Problem: find the biaxial strain in the (001) plane for which the in-plane stress of Li6MnCoN4 (I222) is −1.88 GPa, within 0.40 GPa. Method: calculations with PET-OMat-S, carried out in UPET. Keep in mind that the crystal can be computed at -1.5, -0.75, +0.75 and +1.5 % only.

The search begins with a run at +1.5 %, which gives 3.62 GPa. It is known that more stretching needs more tensile stress. Since the value so far is too high, this points the search toward −0.75 %, and that setting gives −2.02 GPa.

No more runs are needed, since this result is within the tolerance of the target. If we interpolate between the runs, exactly −1.88 GPa corresponds to about −0.694 %.